Which of 11 crystals of three elements has a maximum zone-centre phonon frequency without LO shift of 110.54 cm⁻¹, within 20.00 cm⁻¹? The maximum zone-centre phonon frequency without LO shift is calculated for one candidate at a time with PBE in VASP.

The table below lists the mean nearest-neighbour distance for each candidate, taken from earlier calculations.

| candidate | structure | mean nearest-neighbour distance (Å) |
|---|---|---|
| LaScF6 | P2/m | 2.21 |
| CaZrO3 | P4mm | 2.10 |
| LuScO3 | P3m1 | 2.16 |
| AlBO3 | R-3c | 1.50 |
| Sr2TiO4 | I4/mmm | 2.13 |
| Ti2SiGe | C2/m | 2.62 |
| Rb3BrCl2 | P-3m1 | 3.47 |
| ScCuP2 | P4/nmm | 2.52 |
| NaGdO2 | I4_1/amd | 2.34 |
| SrBrF | P4/nmm | 2.78 |
| HgZnTe2 | P3m1 | 2.75 |

The choice is guided by earlier results for crystals of three elements, in which a larger mean nearest-neighbour distance is mostly accompanied by a lower maximum zone-centre phonon frequency without LO shift. For HgZnTe2, the first candidate, the maximum zone-centre phonon frequency without LO shift comes out at 161.00 cm⁻¹. The value lies above the target, so SrBrF, whose mean nearest-neighbour distance of 2.78 Å is larger, is calculated next, giving 277.06 cm⁻¹. Contrary to the rule of thumb, SrBrF lies further from the target, which shows that the mean nearest-neighbour distance is not all that counts. With the result above the target, Rb3BrCl2 follows, having a mean nearest-neighbour distance of 3.47 Å, which is larger. Its result is 107.23 cm⁻¹. With the target of 110.54 cm⁻¹ met within the tolerance, the search ends here, after three runs, with this crystal.